**Finding the biaxial strain in the (100) plane that gives BaSrF4 (P4/mmm) the wanted minimum direct gap**

The aim is to locate the biaxial strain in the (100) plane for which BaSrF4 (P4/mmm) has a minimum direct gap of 6.40 eV, accurate to 0.01 eV, and ABINIT calculations at the PBEsol level serve this purpose. Structural relaxation preceded the calculations and was performed with PBE. It should be kept in mind that the available settings are limited to -1, 0, +1 and +2 %.

The search begins at 0 %, where the result is 6.46 eV. This value is too high, and since a single run cannot show which direction to take, a second run is made at -1 %, giving 6.47 eV. Since the last step led away from the target, the calculation is placed on the other side at +1 % and returns 6.40 eV. The result is therefore close enough to the target, and the search concluded after three runs.

The runs described above are collected in the following table in the order in which they were carried out.

```
strain (%)  minimum direct gap (eV)
0                              6.46
-1                             6.47
1                              6.40
```